Finding a target net spin moment per atom among crystals that contain vanadium

The question is which of 15 crystals that contain vanadium has a net spin moment per atom of 0.27 μB, within 0.03 μB. We calculate the net spin moment per atom one candidate at a time with HSE06 in the unnamed code.

From earlier calculations, the candidates have the following values of volume per atom:

| candidate | structure | volume per atom (Å³) |
|---|---|---|
| ZrTiV2O8 | P1 | 10.5 |
| Hf3VCo4 | Im-3m | 15.5 |
| VAu3 | Cu3Au type | 17.5 |
| VO2 | P4_2/mnm | 9.7 |
| V2WO6 | P4_2/mnm | 10.6 |
| TiVO4 | P2_12_12_1 | 10.4 |
| Mg4VO5 | I4/m | 9.5 |
| TiVO4 | Pnc2 | 9.8 |
| V3Al | Pm-3n | 13.5 |
| MgVN2 | P3m1 | 10.3 |
| NbVO4 | Pmn2_1 | 12.3 |
| VSnO2 | R-3m | 13.6 |
| Ti3VO8 | Immm | 10.1 |
| HfV3Co4 | Im-3m | 13.4 |
| Mg2VO3 | C2/m | 9.5 |

Among crystals that contain vanadium, those with a larger volume per atom mostly have a larger net spin moment per atom as well, judging by earlier results. That shapes which candidate we try.

Starting with V2WO6, we get a net spin moment per atom of 0.44 μB. Above target, so on to Mg4VO5, where the volume per atom is smaller (9.5 Å³). It gives 0.30 μB. So this is the one, and the search ends here.